To find a maximum gap near the Fermi level of 1.3 eV within 0.1 eV among 9 arsenic-doped crystals that contain phosphorus, we calculated the candidates one at a time with PBEsol in GPAW. From earlier calculations, the candidates have the following values of change in volume per atom:

| candidate | crystal structure | defect | change in volume (%) |
|---|---|---|---|
| CdGeP2 | I-42d | As-doped, cell of 32 atoms | 0.763 |
| AlP | zinc blende | As-doped, cell of 32 atoms | 0.687 |
| ZnGeP2 | I-42d | As-doped, cell of 32 atoms | 0.779 |
| AlGa4P5 | R3m | As-doped, cell of 30 atoms | 0.773 |
| CaCd2P2 | P-3m1 | As-doped, cell of 30 atoms | 0.684 |
| BPO4 | I-4 | As-doped, cell of 30 atoms | 1.702 |
| Na3AlP2 | Ibam | As-doped, cell of 24 atoms | 1.003 |
| BP | Imm2 | As-doped, −1.2% biaxial strain in the (110) plane, cell of 32 atoms | 0.453 |
| YPO4 | I4_1/amd | As-doped, cell of 36 atoms | 1.772 |

For arsenic-doped crystals that contain phosphorus, earlier results point to a rule: a larger change in volume per atom usually means a larger maximum gap near the Fermi level. That guides the choice of candidates.

First up is As-doped CdGeP2. Its maximum gap near the Fermi level comes out at 0.7 eV.

Too low. We move to a larger change in volume per atom and try As-doped ZnGeP2 (0.779 %), which gives 1.1 eV.

Since that is too low, we pick As-doped Na3AlP2, whose change in volume per atom is larger at 1.003 %. Its result is 1.3 eV.

This crystal is the one we were after, and the search ends.